**Finding the pressure that gives ZrTiSiGe (Pm) a chosen lattice parameter c**

Here the pressure serves as the setting to be tuned. The goal is a lattice parameter c of 6.6743 Å for ZrTiSiGe (Pm), within 0.0090 Å, as calculated with LDA in Quantum ESPRESSO 7.5. Each calculation must use one of the settings 0, 3, 6, 9 and 12 GPa. Settings outside this list are not available.

Starting at 0 GPa, the calculation returns 6.7489 Å. It is known that pressure usually shortens the lattice parameters. With the current value too high, this fixes the side on which the next setting lies. The run at 6 GPa gave 6.6579 Å.

The target falls between the values obtained at 0 GPa and 6 GPa. A run at 3 GPa, which lies in between, gives 6.7009 Å. The target of 6.6743 Å lies between the results for 3 GPa and 6 GPa. These two settings are neighbours among those available. Neither result lies within the tolerance. The closer of the two is 6 GPa, with 6.6579 Å. A straight line between the two results reaches the target at about 4.9 GPa.